In this example, runs with revTPSS in VASP are made at different settings of strain along [100] under uniaxial stress until the band gap of Ba2TiPbO6 (Pmm2) lies within 0.01 eV of 0.52 eV. The structures were not relaxed with the method used here but were obtained earlier with r2SCAN. For this question, the available settings are -3.6, -2.4, -1.2 and 0 % only.

Starting at 0 %, the calculation gives 0.44 eV. Since the first run sat at the end of the available range and fell short of the target, the remaining candidates all lie on one side. −1.2 % is taken next and yields 0.46 eV. The direction was right, but the value is still short of the target. A run further along, at −2.4 %, gives 0.48 eV. Continuing in the same direction, the next run is at −3.6 %, giving 0.52 eV. The result lies within the tolerance of the target value, and the search stops after four runs.

The following table gives the runs in the sequence in which they were carried out.

<table>
<tr><th>strain (%)</th><th>band gap (eV)</th></tr>
<tr><td>0</td><td>0.44</td></tr>
<tr><td>−1.2</td><td>0.46</td></tr>
<tr><td>−2.4</td><td>0.48</td></tr>
<tr><td>−3.6</td><td>0.52</td></tr>
</table>